The aim was to find which of 9 crystals that contain titanium had a bulk modulus of 149.4 GPa, within 5.0 GPa. The bulk modulus was calculated with PET-OMAD-S in UPET 0.3.1 for one candidate at a time. Values of the formation energy for each candidate were available from earlier calculations and are listed in the following table.

| candidate | formation energy (eV/atom) |
|---|---|
| Ti2AlW (P4_2/mmc) | -0.1706 |
| HfTi5CN5 (P3m1) | -1.7892 |
| Ti2Zn5Rh (I4/mmm) | -0.2731 |
| TiAl2Ru3 (P-3m1) | -0.7217 |
| MgTiIn2N4 (P-6m2) | -0.4942 |
| Zr2Ti2SiGe (C2/m) | -0.7389 |
| TiAl4 (I4/mmm) | -0.1567 |
| HfTi3C4 (P-43m) | -0.1306 |
| HfTi3CN3 (Pm-3m) | -1.7249 |

Among crystals that contain titanium, a higher formation energy had been found mostly to go with a lower bulk modulus in earlier results. The search made use of this trend.

For HfTi3CN3, the first candidate, the calculated bulk modulus was 250.9 GPa. As the value exceeded the target, the next candidate was TiAl2Ru3, whose formation energy was higher at -0.7217 eV/atom. The result was 202.4 GPa. To lower the result, a candidate with a higher formation energy was selected, namely TiAl4 (-0.1567 eV/atom). It gave 84.0 GPa. A straight line through the last two results put the target at a formation energy of about -0.4688 eV/atom. Of the candidates left, MgTiIn2N4 came nearest, at -0.4942 eV/atom, and it gave 153.4 GPa. This crystal satisfied the requirement of 149.4 GPa, and the search closed after four runs.